**Which of the crystals that contain bismuth meets the maximum zone-centre phonon frequency without LO shift target**

Among 12 crystals that contain bismuth, one with a maximum zone-centre phonon frequency without LO shift of 746.6 cm⁻¹, within 20.0 cm⁻¹, is sought. Each candidate gets its own PET-OMAD-S+D3(BJ) calculation in UPET.

Each candidate and its volume per atom, computed earlier:

```
candidate    structure  volume per atom (Å³)
Zn3Bi2S2Cl8       C2/m                 22.40
GaBiSeO6          P312                 11.82
YBi2SbS6            Cm                 23.59
Li2VBiO6            R3                 10.49
Mg3BiAs2P        P-6m2                 28.17
GaBiTeO6          P312                 12.89
CdSiBi2          I-42d                 31.74
Li2BiSbO6           R3                 11.43
NaLi2Bi        Heusler                 18.97
SnBiSbSe4        I-4m2                 26.53
GaBiSO6           P312                 11.07
Bi2TeSe           P3m1                 29.45
```

In crystals that contain bismuth, volume per atom is a useful guide, since earlier results mostly pair a larger volume per atom with a lower maximum zone-centre phonon frequency without LO shift. The first candidate is GaBiSeO6. Its maximum zone-centre phonon frequency without LO shift comes out as 694.5 cm⁻¹. That is below the target, so the next candidate should have a smaller volume per atom: Li2VBiO6, whose volume per atom is 10.49 Å³. It gives 751.0 cm⁻¹. This is the crystal sought, and the search ends.